Electron affinity among films that contain silver

In this part we want to find which of 9 films that contain silver has an electron affinity of 3.42 eV, within 0.06 eV. The electron affinity is calculated for one candidate at a time with LDA in VASP 6.6.1. All crystal structures come from an earlier relaxation with r2SCAN.

We start from the band gaps of the candidates, which were calculated before:

| candidate | crystal structure | film | band gap (eV) |
|---|---|---|---|
| CuAgCl2(001) | – | 11 Å, Cu at the surface | 0.332 |
| Ag2S3(100) | Fdd2 | 6.0 Å | 0.784 |
| TlAgSe(010) | Pnma | 11.5 Å | 0.920 |
| InAgS2(010) | Pna2_1 | 4.1 Å | 1.910 |
| TlAgTe(010) | Pnma | 9.7 Å | 0.884 |
| CsAgCl2(001) | Cmcm | 8.3 Å | 2.556 |
| AgCl(001) | – | 11 Å, Ag at the surface | 0.862 |
| InAgSe2(110) | I-42d | 4.3 Å | 1.794 |
| LiAgCl2(10-10) | R-3m | 8.6 Å | 1.795 |

Among films that contain silver, earlier results show that a smaller electron affinity is mostly found where the band gap is larger. This guided our choice. We started with InAgSe2(110), which gives 4.31 eV. The value is above the target, so we picked CsAgCl2(001), which has a larger band gap (2.556 eV). Its result is 3.17 eV. This is lower than we want, so we went to InAgS2(010), whose band gap of 1.910 eV is smaller. We get 4.28 eV. In the end the search came up empty. To hit 3.42 eV, we would need a crystal whose band gap is between 1.910 eV and 2.556 eV, going by the trend in our results and the rule we followed. There is no untried candidate in that range, so we stopped after three runs. The closest value we saw was 3.17 eV, for CsAgCl2(001).